### Finding the biaxial strain in the (111) plane that gives BP (zinc blende) a set band gap

The task: find the biaxial strain in the (111) plane that gives BP (zinc blende) a band gap of 1.204 eV, within 0.020 eV. We calculate with WC in GPAW. We take the structures as relaxed with r2SCAN. Our data set gives results at -3.6, -2.4, -1.2 and 0 % only.

The first run, at -3.6 %, gives 0.945 eV. With the first run placed at the extreme end of the range and its result too low, the search could only move in one direction. -1.2 % was therefore tried next, giving 1.212 eV.

The result is within the tolerance, so no further run is needed. Between the runs, exactly 1.204 eV lies at about -1.27 %.